**Identifying a crystal among crystals that contain germanium with a required elastic constant C11**

Among 14 crystals that contain germanium, a crystal with an elastic constant C11 of 117 GPa, within 10 GPa, is sought. The candidates are calculated individually with MACE-MPA-0+D3(BJ) in MACE.

Previous calculations give the following formation energies for the candidates.

<table>
<tr><th>candidate</th><th>structure</th><th>formation energy (eV/atom)</th></tr>
<tr><td>GePbCO</td><td>P3m1</td><td>-0.1935</td></tr>
<tr><td>ZrHfGe2O8</td><td>I-4m2</td><td>-2.7760</td></tr>
<tr><td>GePTe3</td><td>R-3</td><td>0.0915</td></tr>
<tr><td>TiZn2GeO6</td><td>R3</td><td>-2.1447</td></tr>
<tr><td>InGeTe3</td><td>R-3</td><td>-0.1708</td></tr>
<tr><td>BaGeCO</td><td>P3m1</td><td>-0.6158</td></tr>
<tr><td>Mg3ZnGe2O8</td><td>P-3m1</td><td>-2.2842</td></tr>
<tr><td>La2Ag2Ge3O10</td><td>I4/mmm</td><td>-2.0982</td></tr>
<tr><td>GeSn4Se10</td><td>P-3m1</td><td>-0.3623</td></tr>
<tr><td>SiGe5N8</td><td>I-4</td><td>-0.3111</td></tr>
<tr><td>Si3Ge6SnPb2</td><td>P31m</td><td>0.1869</td></tr>
<tr><td>Mg2SiGeO6</td><td>R3</td><td>-2.6804</td></tr>
<tr><td>La2GeCl2</td><td>R-3m</td><td>-1.8197</td></tr>
<tr><td>Mg4SiGeO8</td><td>F-43m</td><td>-2.7899</td></tr>
</table>

Among crystals that contain germanium, a higher formation energy has in earlier results mostly gone together with a lower elastic constant C11. The search makes use of this tendency.

1. Calculation begins with La2Ag2Ge3O10, which gives 253 GPa.
2. Being too high, the last result points to a higher formation energy. BaGeCO, with -0.6158 eV/atom, is calculated next and gives 120 GPa.

Since the value is sufficiently close to the target of 117 GPa, this is the crystal that was being looked for. The search required two runs.